Which of these 13 crystals that contain cadmium has an isotopically pure lattice thermal conductivity at 300 K of 12.55 W/(m K), within 0.50 W/(m K)? The isotopically pure lattice thermal conductivity at 300 K is calculated for one candidate at a time with PET-OMAD-S in UPET. Earlier calculations give the Debye temperature for each candidate:

| candidate | elastic Debye temperature (K) |
|---|---|
| MgCdO2 (I-42d) | 344 |
| Zn3CdSeS3 (P3m1) | 286 |
| Cd2HgSe3 (P3m1) | 163 |
| Zn3CdSe2S2 (P3m1) | 267 |
| CdSe (zinc blende) | 178 |
| CdAg2SiSe4 (I-42m) | 190 |
| ZnCd2S3 (Imm2) | 254 |
| CdAg2GeSe4 (I-42m) | 180 |
| TlCd2AgSe4 (I-42m) | 173 |
| ZnCdHgTe3 (Imm2) | 162 |
| Mg2Zn2CdS5 (I-4m2) | 302 |
| MgCdO2 (Pmmn) | 492 |
| Cd5Se4S (R3m) | 183 |

Earlier results for crystals that contain cadmium show that those with a higher Debye temperature mostly have a higher isotopically pure lattice thermal conductivity at 300 K. We use this to choose the next candidate. First up is CdSe, with an isotopically pure lattice thermal conductivity at 300 K of 9.42 W/(m K). The result is too low. We move to ZnCd2S3, whose Debye temperature is higher at 254 K, and get 12.37 W/(m K). This crystal meets the target, and we stop.